Target: a volume per atom of 11.91 Å³ ± 0.02 Å³ for ZrN (rock salt). Runs with AM05 in VASP vary the biaxial strain in the (001) plane until the target is met. Runs are possible only at -0.75, 0, +0.75 and +1.5 %.

Starting at 0 %, the calculation returns 11.77 Å³. With the value too low, the search turns to +1.5 %, because stretching a crystal usually gives it more volume. The run gives 12.06 Å³. The last two runs, joined by a straight line, point to about +0.72 %. The next run, at +0.75 %, the nearest available setting, gives 11.92 Å³. The value falls within the tolerance. No further run is needed.

Here are the runs, listed in the order in which they were carried out.

| strain (%) | volume per atom (Å³) |
|---|---|
| 0 | 11.77 |
| 1.5 | 12.06 |
| 0.75 | 11.92 |